Volume per atom of BAs (zinc blende) as a function of share of B replaced by Ga

Which share of B replaced by Ga gives BAs (zinc blende) a volume per atom of 18.678 Å³, within 0.500 Å³? Runs with PBE in GPAW 26.7.0 settle it. Calculations can be done at 0, 25, 50, 75 and 100 % and at no other setting.

The search starts at 0 %, with a result of 13.938 Å³.

Starting at the extreme setting left a value that is too low. Every remaining setting lies on one side. The next run uses 50 % and gives 18.592 Å³. This meets the target of 18.678 Å³ within the tolerance, and the search ends after two runs.